Searching crystals that contain oxygen for a given density

The question is which of 10 crystals that contain oxygen has a density of 4.806 g/cm³, within 0.100 g/cm³. To answer it, the density is calculated with MACE-MPA-0 in MACE 0.3.16, one candidate after the other. Already available for all candidates is the mean atomic mass, shown in the table.

```json
[
  {"candidate": "WGeO5", "structure": "I4mm", "mean atomic mass (u)": 48.1},
  {"candidate": "ZrHfO4", "structure": "P4/mmm", "mean atomic mass (u)": 55.6},
  {"candidate": "YbLaAl2O6", "structure": "P-3m1", "mean atomic mass (u)": 46.2},
  {"candidate": "RuPbO4", "structure": "P-42_1m", "mean atomic mass (u)": 62.0},
  {"candidate": "BaZrHfPbO6", "structure": "I-4", "mean atomic mass (u)": 71.0},
  {"candidate": "Na3Ta2NbO9", "structure": "P-3m1", "mean atomic mass (u)": 44.5},
  {"candidate": "ZnGeO2", "structure": "P3m1", "mean atomic mass (u)": 42.5},
  {"candidate": "ZrSi2O6", "structure": "C222", "mean atomic mass (u)": 27.0},
  {"candidate": "Ba2MnCrO6", "structure": "P4/mmm", "mean atomic mass (u)": 47.8},
  {"candidate": "Zr2TiPb3O9", "structure": "Pm", "mean atomic mass (u)": 66.4}
]
```

Earlier results for crystals that contain oxygen show that those with a higher mean atomic mass mostly have a higher density. This guides the choice of candidates.

The search begins with BaZrHfPbO6. Its density is 7.983 g/cm³.

This is too high, so a crystal with a lower mean atomic mass is tried next: WGeO5, whose mean atomic mass is 48.1 u. It gives 4.777 g/cm³.

This is the crystal that was sought, and no further candidates need to be checked.